## Workflow record: mean nearest-neighbour distance of TiSiC2 (P3m1) controlled by biaxial strain in the (0001) plane

The question was which biaxial strain in the (0001) plane gave TiSiC2 (P3m1) a mean nearest-neighbour distance of 1.930 Å, within 0.001 Å. It was answered with calculations using PBE in VASP. Calculations could be carried out only at -2.4, -1.2, 0, +1.2 and +2.4 %.

A first calculation was made at 0 %. The result was 1.926 Å. Because stretching a crystal usually moves its atoms apart, a result that was too low indicated which side to search next. The workflow ran +2.4 % and obtained 1.935 Å. The last two runs, joined by a straight line, pointed to about +1.1 %. At +1.2 %, the closest available setting, the result was 1.930 Å. This value was accepted as within the tolerance, which ended the search.